One candidate at a time, PBEsol calculations in VASP give the formation energy of 11 crystals that contain zirconium, until one reaches -1.6783 eV/atom within 0.1000 eV/atom.

The candidates, with their known mean atomic mass:

```
candidate          mean atomic mass (u)
BaZr3Pb2O9 (Amm2)                 64.63
Zr2WSiO8 (R3m)                    43.53
ZrSnO4 (Cmmm)                     45.66
ZrTi3O8 (Cm)                      30.23
Zr2HfNb2N5 (R3m)                  61.68
ZrTiCu2 (Cm)                      66.55
BaSrZrRuO6 (Pmmm)                 51.32
ZrHf4W3C8 (Cm)                    90.80
BaZrGa6 (P4/mmm)                  80.86
ZrHfTiNbO8 (Pm)                   44.87
Zr4TeSeN4 (C2/m)                  62.75
```

The choice is guided by earlier results for crystals that contain zirconium: where the mean atomic mass is higher, the formation energy is mostly higher as well.

The formation energy of ZrHf4W3C8, the first candidate, comes out as -0.6166 eV/atom. To lower the result, BaZrGa6 is chosen for its lower mean atomic mass of 80.86 u. It gives -0.2669 eV/atom. Against the rule of thumb, BaZrGa6 moved the result away from the target. The mean atomic mass is not all that counts, and the search goes on. Since the value exceeds the target, Zr4TeSeN4 follows, with a lower mean atomic mass (62.75 u) and a result of -1.6534 eV/atom. This crystal satisfies the target within tolerance and is the one sought.